Looking through crystals that contain gallium for a set value of minimum direct gap

The question is which of 15 crystals that contain gallium has a minimum direct gap of 1.269 eV, to within 0.090 eV. The minimum direct gap is calculated for one candidate at a time with PBEsol in the unnamed code. For each candidate, the volume per atom from previous calculations is listed below.

| candidate | structure | volume per atom (Å³) |
|---|---|---|
| Al2GaSb2As | P3m1 | 26.78 |
| Ga2S3 | I4_1md | 24.02 |
| LuAlGa2O6 | Cm | 11.77 |
| AlGaIn2N4 | I-4 | 12.98 |
| AlGaSbP | R3m | 24.27 |
| Ga7BN8 | Pm | 10.54 |
| Sc2GaN3 | Cmc2_1 | 12.43 |
| Ga4SbAsP2 | Cm | 22.64 |
| Al4GaAs4P | R3m | 22.30 |
| LaY2GaO6 | P3m1 | 13.06 |
| LaAl2GaO6 | R3 | 10.38 |
| Al2Ga3InN6 | P3m1 | 11.71 |
| AlGa3Sb4 | R3m | 28.70 |
| GaAuSnS4 | I-4 | 22.89 |
| AlGa5P6 | Cm | 20.17 |

The choice is steered by earlier results for crystals that contain gallium, in which volume per atom and minimum direct gap mostly move in opposite directions, a larger volume per atom going with a smaller minimum direct gap. The calculation for Al2GaSb2As, the first candidate, gives 0.177 eV. That is too low, so a crystal with a smaller volume per atom is next: AlGa5P6, whose volume per atom is 20.17 Å³. It gives 1.692 eV. The last two results, joined by a straight line, point to a volume per atom of about 22.02 Å³. Running Al4GaAs4P (22.30 Å³), the nearest remaining, gives 1.240 eV. That is the one. Three runs in all.